Finding the biaxial strain in the (010) plane that gives YSc6N7 (C2/m) the wanted density

This search concerns YSc6N7 (C2/m). We want the biaxial strain in the (010) plane at which its density is 4.394 g/cm³, within 0.010 g/cm³. All runs use TPSS in VASP. The available settings are -2, -1, 0, +1 and +2 %. No other values can be used.

We start at 0 %. The result is 4.534 g/cm³. The current value is too high. Because stretching a crystal usually lowers its density, the next setting is +1 %. This run gives 4.465 g/cm³.

A straight line through the last two points crosses the target near +2.0 %. The closest setting we can run is +2 %. It gives 4.396 g/cm³. The result at +2 % is 4.396 g/cm³. This is close enough to 4.394 g/cm³, so we stop here.